The task was to find, among 12 crystals that contain yttrium, one whose maximum zone-centre phonon frequency without LO shift was 333 cm⁻¹ within 20 cm⁻¹. Candidates were calculated one at a time with PET-OMat-S in UPET. Earlier calculations had given the mean nearest-neighbour distance for every candidate, as listed below.

```
candidate,mean nearest-neighbour distance (Å)
Y2AlGaNi8 (Cmmm),2.51
Y2Sc3N5 (C2/m),2.26
Y2MnFeO6 (Fm-3m),2.06
YInN2 (P3m1),2.21
Y2Sc3InP6 (Cm),2.70
LaYRu6Si4 (Pmmm),2.57
YGaIn2N4 (Cm),2.09
Y2ScInN4 (R3m),2.36
YPt2Sn2 (I4/mmm),2.82
YGaN2 (I4_1/amd),2.07
LaYS3 (P3m1),2.79
YAg (CsCl type),3.16
```

Among crystals that contain yttrium, earlier results had shown that the maximum zone-centre phonon frequency without LO shift was mostly lower where the mean nearest-neighbour distance was larger. We used this to pick candidates.

1. We started with LaYRu6Si4, which gave 419 cm⁻¹.
2. The value exceeded the target, so we moved to a larger mean nearest-neighbour distance and took Y2Sc3InP6 (2.70 Å), which gave 323 cm⁻¹.

The target of 333 cm⁻¹ was met by Y2Sc3InP6, which gave 323 cm⁻¹.